For PtMo (Pmma), the biaxial strain in the (010) plane required for a Fermi velocity of 3.569 ×10⁵ m/s within 0.010 ×10⁵ m/s is located by successive r2SCAN+SOC runs in the unnamed code. Calculations are available only at the following settings: -2.4, -1.6, -0.8 and 0 %.

The search starts at 0 %, giving 3.778 ×10⁵ m/s. An extreme setting was tried first. Its result was too high, which leaves only the settings on one side of it. Of these, -0.8 % is run next and gives 3.686 ×10⁵ m/s. From a straight line through the last two runs, the target lies at about -1.82 %. The run at -1.6 %, the closest available setting, gives 3.616 ×10⁵ m/s. The linear estimate is -2.14 %. The nearest setting, -2.4 %, is calculated next and gives 3.574 ×10⁵ m/s. The target of 3.569 ×10⁵ m/s is thus reached within tolerance after four runs.